PBE calculations in GPAW, done one candidate at a time, are used to find which of 11 crystals of space group Imma has a band gap within 0.10 eV of 2.22 eV. The crystal structures used here had been relaxed beforehand with PBEsol. Each candidate is listed with its mean atomic mass, which is known beforehand.

```
candidate	mean atomic mass (u)
LaYHf2O7	63.34
BaZrGe2O7	44.16
InAu	155.89
PtMoS4	69.88
La2HfTiO7	56.02
Hf2SiN4	63.01
CdCuAg	94.61
SrZrO3	45.37
ZrVRe	109.46
HfVRe	138.55
Cd2SnO4	58.22
```

For crystals of space group Imma, earlier results suggest that the band gap is mostly smaller where the mean atomic mass is higher. We use this as a guide.

HfVRe is the first candidate. Its result is 0.00 eV.

Because the last result is too low, the next choice is PtMoS4, a crystal with a lower mean atomic mass (69.88 u). It gives 0.00 eV.

The result is too low. Going to a lower mean atomic mass leads us to BaZrGe2O7 (mean atomic mass 44.16 u), with a result of 2.21 eV.

This crystal meets the target within the tolerance, and no further candidates need to be checked.